# Searching among crystals that contain zinc for a target volume per atom

The target is a volume per atom of 23.800 Å³, within 0.800 Å³, among 11 crystals that contain zinc. Calculations with r2SCAN in the unnamed code were done for one candidate at a time.

For each candidate, the known mean atomic mass is shown in the table below.

```
candidate,structure,mean atomic mass (u)
Mg2ZnCdO4,P4/mmm,36.30
MgZnTe2,P3m1,86.22
Zn3P2,Pn-3m,51.62
ZnCd2Se3,Imm2,87.85
Zn3CdSe4,Cm,78.05
MgZn3Te4,P3m1,91.36
CaZn3F8,Pm-3m,32.35
Zn3TeSeS,P3m1,72.46
ZnGeO3,R3c,37.20
MgZnAg,Cmcm,65.85
ScZnAsSe,R3m,66.06
```

In earlier results for crystals that contain zinc, the mean atomic mass and the volume per atom mostly rise together, with a higher mean atomic mass going with a larger volume per atom, and this guided the choice.

I began with MgZnAg, which gives 17.783 Å³.

The value is below the target, so the next candidate has a higher mean atomic mass. This is MgZnTe2 (86.22 u), which gives 31.169 Å³.

A linear estimate based on the last two results suggests a mean atomic mass of about 75.01 u. Of the remaining crystals, Zn3TeSeS (72.46 u) lies nearest to this, and its result is 23.523 Å³.

The result is within the tolerance of the target, which means this is the crystal being looked for. The search took three runs.